The shear strain between [100] and [010] that gives Si11Ge (C2) a chosen minimum direct gap

At which shear strain between [100] and [010] does the minimum direct gap of Si11Ge (C2) reach 0.85 eV? A deviation of 0.01 eV is allowed. The runs use r2SCAN in GPAW 26.7.0. The settings at which a calculation may be performed are restricted to 0, +0.75, +1.5 and +2.25 %.

The first result is 0.73 eV. It comes from the run at +2.25 %.

The first run used a setting at one end of the range. Its result was too low. Only settings on one side remain. The next run uses +1.5 %. It gives 0.79 eV.

A straight line through the last two runs reaches the target at about +0.75 %. The nearest available setting is +0.75 %. It gives 0.84 eV.

The value is close enough to the target. No further runs are needed.